### Finding the pressure at which ZnGeN2 (P-6m2) reaches a set mean nearest-neighbour distance

Target: a mean nearest-neighbour distance of 1.8487 Å, within 0.0010 Å, for ZnGeN2 (P-6m2). Setting varied: pressure. Method: LDA in VASP. The accessible settings are limited to 0, 4, 8 and 12 GPa.

Run one, at 0 GPa: 1.8602 Å. The current value is too high, and pressure usually brings the atoms closer together. This points to 8 GPa as the next setting. It gives 1.8394 Å.

Drawing a straight line through the last two points puts the target near 4.4 GPa. At 4 GPa, the nearest available setting, the value is 1.8490 Å. The value falls within the tolerance, and no further runs are needed.